A search among crystals that contain barium for a chosen band gap

Which of 8 crystals that contain barium has a band gap of 2.23 eV, within 0.09 eV? The band gap is calculated for one candidate at a time, with PBEsol in FLEUR. Before these calculations, the crystal structures had been relaxed with another method, r2SCAN.

The mean atomic mass of each candidate is already known:

```
candidate  structure  mean atomic mass (u)
BaSrO2        P4/mmm                 64.24
BaPd2P2       P4/mmm                 82.42
Ba2TiSiO6      Fm-3m                 44.66
BaBiAsO6        P312                 57.47
BaSn2PbO6     P4/mmm                 67.79
Ba2HfO4       I4/mmm                 73.88
Ba2BrN          R-3m                 92.14
Ba6Na2PN       P-3m1                 91.49
```

We can use a trend here. Earlier results for crystals that contain barium show that the band gap is mostly smaller where the mean atomic mass is higher. This points to the next candidate.

We start with BaPd2P2. The result is 0.00 eV. The value is below the target. Next is Ba2TiSiO6, with a lower mean atomic mass of 44.66 u. It gives 2.27 eV. This is within the tolerance. It is the crystal we were looking for.